The question is at which strain along [001] under uniaxial stress the density of Tl2BiSb (P4/mmm) reaches 10.79 g/cm³. A tolerance of 0.01 g/cm³ is allowed. Calculations with LDA in CP2K 2026.2 answer it. The search is limited to the settings -2, -1, 0, +1 and +2 %.

A run at 0 % comes first. It returns 10.71 g/cm³. The value so far is too low. We know that stretching a crystal usually lowers its density. The next setting is therefore -1 %. It gives 10.75 g/cm³.

A straight line through the last two runs reaches the target at about -2.0 %. The nearest available setting is -2 %. It gives 10.79 g/cm³. The result is close enough to 10.79 g/cm³. No further run is needed.